This section looks for the biaxial strain in the (0001) plane at which MgZn3O4 (P3m1) has a density of 5.108 g/cm³. A deviation of 0.010 g/cm³ is allowed. The calculations use PBEsol in VASP 6.6.1. We were limited to runs at -3.6, -2.4, -1.2 and 0 %.

A first run is made at 0 %. It gives 4.978 g/cm³.
So far the result is too low. Since stretching a crystal usually lowers its density, the next setting should be -1.2 %. The run with -1.2 % gives 5.036 g/cm³.
Following a straight line through the last two points, the target lies near -2.7 %. The next run is therefore at -2.4 %. It gives 5.102 g/cm³.
The result matches 5.108 g/cm³ within the tolerance. So the search stops after three runs.

The next table summarizes the runs. Each row is one run, in the order it was made.

```
strain (%)	density (g/cm³)
0	4.978
-1.2	5.036
-2.4	5.102
```